The density of Mg2SiGeO6 (Cc) as a function of share of Mg replaced by Zn

Using PBEsol in VASP 6.6.1, we search for the share of Mg replaced by Zn that gives Mg2SiGeO6 (Cc) a density of 4.6 g/cm³, within a tolerance of 0.1 g/cm³. Calculations can be done at 0, 25, 50 and 75 % and at no other settings.

At 25 %, the first result is 4.2 g/cm³.

Too low so far. A second run at 75 %, to learn the direction, gives 4.5 g/cm³. This lands close enough to 4.6 g/cm³, and we stop.